Data for MoC (P6_3/mmc): maximum zone-centre phonon frequency without LO shift against pressure

For MoC (P6_3/mmc), the pressure is to be found at which the maximum zone-centre phonon frequency without LO shift equals 758.9 cm⁻¹ to within 2.0 cm⁻¹. The question is answered by calculations with HSE06, using the unnamed plane-wave code. No settings other than 0, 4, 8 and 12 GPa were considered in the calculations.

A first run is made at 0 GPa. It gives 726.5 cm⁻¹. A value that was too low was obtained in the first run, which used one of the two extreme settings. The remaining candidates all lay on one side, and 4 GPa was taken next. The result was 737.9 cm⁻¹.

A linear estimate through the last two results gives about 11.4 GPa. The closest available setting, 12 GPa, is used next and yields 759.6 cm⁻¹. This value lies within the tolerance, so the search was concluded after three runs.